This search covers 12 crystals of space group P3m1 that contain nitrogen. The target is a Debye temperature of 318.1 K, within 10.0 K, and each candidate gets its own PET-MAD-S 1.6+D3(BJ) run in UPET. We already have the volume per atom of every candidate from earlier calculations. The table shows them.

| candidate | volume per atom (Å³) |
|---|---|
| AlGaInN3 | 12.271 |
| GaInAsN | 18.664 |
| AlGa2N3 | 10.955 |
| InBPN | 13.700 |
| AlBPN | 11.349 |
| Al2BP2N | 13.890 |
| Al2InP2N | 18.372 |
| GaBPN | 11.643 |
| ScGaInN3 | 10.922 |
| Al2PN | 14.717 |
| MgGeN2 | 11.805 |
| GaAlN2 | 10.798 |

We use a trend from earlier results for crystals of space group P3m1 that contain nitrogen: where the volume per atom is larger, the Debye temperature is mostly lower. We calculate Al2BP2N first and get 704.4 K. Above target. Al2InP2N has a larger volume per atom, 18.372 Å³, and gives 411.1 K. Since the result is too high, the next candidate has a larger volume per atom: GaInAsN, at 18.664 Å³, giving 322.6 K. This crystal fits, and the search is done after three runs.